## Finding the biaxial strain in the (010) plane that sets the mean nearest-neighbour distance of Hf3C2N (C2/m)

At what biaxial strain in the (010) plane does the mean nearest-neighbour distance of Hf3C2N (C2/m) reach 2.286 Å, to within 0.001 Å? We answer this with calculations using PET-OMAD-S in UPET 0.3.1. The calculations can be carried out only at the following settings: 0, +0.75, +1.5 and +2.25 %.

We begin at 0 % and obtain 2.275 Å. It is known that stretching a crystal usually moves its atoms apart. With the present result too low, that points us towards +0.75 %, and the calculation there gives 2.282 Å. From a linear estimate, about +1.18 % should hit the target. The closest available setting is +1.5 %, and its result is 2.286 Å. This meets the target of 2.286 Å within the tolerance, and the search ends after three runs.

For reference, the following table gathers every run made in this exercise, in the order performed.

```
strain (%)  mean nearest-neighbour distance (Å)
0                                         2.275
0.75                                      2.282
1.5                                       2.286
```